## Thickness of a film with (100) faces as a means to set the density of states near the Fermi level of FeCo (Cmmm)

At which thickness of a film with (100) faces does the density of states near the Fermi level of FeCo (Cmmm) come to 1.144 states/eV per atom, within 0.020 states/eV per atom? This is answered with PBEsol in GPAW. Values can be obtained at 4.2, 5.6, 6.9 and 8.3 Å, but not in between.

Starting at 8.3 Å, the value is 1.025 states/eV per atom.

The opening run used the extreme setting at one end. Its result was too low. So the search moves inward to 5.6 Å. This gives 1.138 states/eV per atom.

This lies close enough to the target of 1.144 states/eV per atom. The search stops after two runs.